This page tracks a search: what pressure brings the mean nearest-neighbour distance of ZrTiPd2Sn2 (P-4m2) to 2.693 Å, to within 0.002 Å? The calculations use r2SCAN in VASP. We can run the calculations only at 0, 2, 4 and 6 GPa.

Our first run uses 0 GPa and returns 2.708 Å. With the value too high, we turn to 4 GPa, because pressure usually brings the atoms closer together. This run gives 2.682 Å. From the last two runs, a linear estimate gives about 2.3 GPa. The nearest setting we can use is 2 GPa, and it gives 2.694 Å. This lies within the tolerance, so the search stops here after three runs.

The following table collects the runs described above in the order in which they were carried out.

```
pressure (GPa)  mean nearest-neighbour distance (Å)
0                                             2.708
4                                             2.682
2                                             2.694
```